## Identifying a crystal with a specified density among crystals of two elements

The aim of this search is to find which of 13 crystals of two elements has a density of 9.82 g/cm³, within 0.20 g/cm³. The density is calculated for one candidate at a time with MEAM in LAMMPS.

Each candidate's mean atomic mass, known beforehand, is given in the following table.

```
candidate   structure  mean atomic mass (u)
TiNi3        P6_3/mmc                  56.0
FeCo3            C2/m                  58.2
MnFe3            P2/m                  55.6
FePd        CsCl type                  81.1
V4Pd5          I4/mmm                  81.8
FeCo3      Cu3Au type                  58.2
FePt3            Cmmm                 160.3
Co2Pd            Immm                  74.8
Ti3Pt           Pm-3n                  84.7
Ni4W             I4/m                  83.7
Cu3Pt      Cu3Au type                  96.4
FePd             P3m1                  81.1
AlNi        CsCl type                  42.8
```

The choice among the candidates draws on earlier results for crystals of two elements, in which those with a higher mean atomic mass mostly also have a higher density. The first candidate is AlNi, whose density comes out as 5.97 g/cm³. The result lies below the target. Accordingly, FePd (CsCl type) was selected, whose mean atomic mass of 81.1 u is higher. Its calculation yielded 10.26 g/cm³. A linear estimate from the last two results suggests a mean atomic mass of roughly 77.2 u. The closest remaining candidate is Co2Pd, with 74.8 u, whose calculation yielded 9.96 g/cm³. As this agrees with the target of 9.82 g/cm³, the crystal in question is the one sought, found after three runs.